**Which of the crystals of space group Imma comes closest to the target shear modulus**

Our aim was to identify, among 11 crystals of space group Imma, a crystal with a shear modulus of 88.6 GPa to within 3.0 GPa. Each candidate's shear modulus was calculated in turn with SevenNet-0 in SevenNet.

The table below lists the mean nearest-neighbour distance of the candidates, taken from calculations carried out earlier.

| candidate | mean nearest-neighbour distance (Å) |
|---|---|
| AlInCdO4 | 2.0295 |
| ScAlO3 | 1.9343 |
| CoCu2S4 | 2.2571 |
| ZnCdSiO4 | 1.9082 |
| MnCoNiPt | 2.5892 |
| AlGaO3 | 1.8586 |
| MnCo2Sn3 | 2.6257 |
| BaPdS2 | 2.6199 |
| MoSnS4 | 2.4676 |
| SrPbO3 | 2.2633 |
| YAlO3 | 1.9780 |

Within crystals of space group Imma, earlier results show the mean nearest-neighbour distance and the shear modulus moving in opposite directions for the most part, with a larger mean nearest-neighbour distance mostly meaning a lower shear modulus, and this informed the order of the search.

We began with MoSnS4 and obtained a shear modulus of 12.6 GPa. As that fell short of the target, AlGaO3 followed, a crystal with a smaller mean nearest-neighbour distance (1.8586 Å), and it gave 102.4 GPa. From a linear estimate based on the last two results we expected the target near a mean nearest-neighbour distance of 1.9522 Å, so we took ScAlO3, the closest remaining candidate at 1.9343 Å, and obtained 86.9 GPa. The search therefore stopped with this crystal as the one being looked for.